Matching a required band gap within a set of crystals that contain gallium

Among 17 crystals that contain gallium, I look for a band gap of 1.5 eV within 0.1 eV. Each candidate is calculated in turn with GLLB-SC in GPAW 26.7.0. The structures used here had been relaxed beforehand with PBE+D3(BJ), a different method.

For guidance, the table below gives the known mean atomic mass of each candidate.

| candidate | structure | mean atomic mass (u) |
|---|---|---|
| GaS | P6_3mc | 51 |
| GaIn3Te2Se2 | Cm | 103 |
| Ga2TeSe | P-3m1 | 87 |
| Ga4SeS3 | P3m1 | 57 |
| GaTe | P6_3mc | 99 |
| GaTe | P-6m2 | 99 |
| GaInTeSe | Cm | 98 |
| Ga2SeS | P-6m2 | 63 |
| GaSe | R3m | 74 |
| Ga2TeSe | P-6m2 | 87 |
| GaInSe2 | P6_3mc | 86 |
| Ga2In6Se5S3 | P3m1 | 82 |
| Ga3InS4 | P3m1 | 57 |
| Ga2TeSe | Cm | 87 |
| GaS | P6_3/mmc | 51 |
| Ga4Se3S | P-6m2 | 68 |
| Ga4Se3S | P3m1 | 68 |

Since earlier results for crystals that contain gallium mostly pair a higher mean atomic mass with a smaller band gap, I use the mean atomic mass to pick which candidate to try.

A first calculation for Ga2TeSe (P-6m2) yields 0.5 eV.

The result falls short of the target. I therefore choose Ga2SeS, whose mean atomic mass is lower at 63 u, and obtain 1.9 eV.

Since the value is too high, the next candidate should have a higher mean atomic mass. I take GaSe (74 u), which yields 1.5 eV.

The calculation for GaSe gives 1.5 eV and thus meets the target. In total, I needed three runs.